**Tuning the volume per atom of MgZn2Cd3O6 (Cm) by biaxial strain in the (001) plane**

Calculations with SevenNet-l3i5, run in SevenNet 0.13.0, were set up to find the biaxial strain in the (001) plane at which the volume per atom of MgZn2Cd3O6 (Cm) reached 14.585 Å³, give or take 0.010 Å³. Only a fixed set of settings was available for the simulations: -0.8, 0, +0.8 and +1.6 %.

A first calculation at 0 % yielded 14.525 Å³. With the current value too low, the search drew on a basic fact: stretching a crystal usually gives it more volume. Following it, the next run was made at +1.6 % and gave 14.641 Å³. The last two runs, joined by a straight line, pointed to roughly +0.83 %. At +0.8 %, the closest setting on offer, the result was 14.592 Å³. This result fell within the tolerance, so no further runs were needed. In all, the search took three runs.